The task is to find, among 11 crystals of space group F-43m that contain platinum, a crystal with a mean nearest-neighbour distance of 2.61 Å, give or take 0.01 Å. Calculations with PBEsol, carried out in GPAW, are made for one candidate after another.

For each candidate, the mean atomic mass is known in advance, as shown in the following table.

```
candidate,mean atomic mass (u)
AgAu2Pt,174
LiPtRhBi,128
ZnPt2Sn,144
TiAlCuPt,83
Mn2PtMo,100
NaInPtPb,135
LiTiFePt,76
MnGaAgPt,107
Li2AlPt,59
LiAgPtSn,107
Li2PtSb,83
```

Earlier results for crystals of space group F-43m that contain platinum show that those with a higher mean atomic mass mostly have a larger mean nearest-neighbour distance as well. This trend guides the choice of which candidate to try next.

The first candidate is Li2PtSb, and its mean nearest-neighbour distance comes out as 2.72 Å. Being above the target, the result points toward a lower mean atomic mass, so we calculate Li2AlPt (59 u) and find 2.61 Å. With that, the search is over, since this crystal matches the target within the tolerance after two runs.